Target minimum direct gap of Ca3WO6 (R-3): scan over pressure

The task was to find the pressure at which the minimum direct gap of Ca3WO6 (R-3) reached 5.947 eV, within 0.010 eV. This was answered with calculations using GLLB-SC in GPAW. Structural relaxation had been carried out earlier with PBEsol, and the relaxed structures were used as given. Runs could be carried out only at 0, 4, 8 and 16 GPa.

The first run, at 0 GPa, gave 5.737 eV. The opening run sat at one end of the range of settings, and its result was too low. That left settings on one side only, and the run at 8 GPa that followed gave 5.854 eV.

The last two runs, joined by a straight line, pointed to about 14.4 GPa. The next run was therefore made at 16 GPa, the nearest available setting, and gave 5.941 eV. This was within the tolerance, and the search ended there.

The following table records every run, in the sequence in which it was done.

\begin{tabular}{lr}
\hline
pressure (GPa) & minimum direct gap (eV) \\
\hline
0 & 5.737 \\
8 & 5.854 \\
16 & 5.941 \\
\hline
\end{tabular}